VMoS4 (P-6m2): the pressure is sought at which the density equals 4.499 g/cm³ within 0.009 g/cm³. Runs use rev-vdW-DF2 in VASP. The available settings are limited to 0, 0.5, 1, 1.5 and 2 GPa.

Run 1 at 0 GPa yields 4.365 g/cm³. Current result: too low. Because pressure raises the density, the search moves to 0.5 GPa. Result: 4.414 g/cm³. A straight line through the last two runs reaches the target at about 1.37 GPa. The nearest available setting, 1.5 GPa, gives 4.500 g/cm³. This meets the target of 4.499 g/cm³ within tolerance, so no further runs are needed.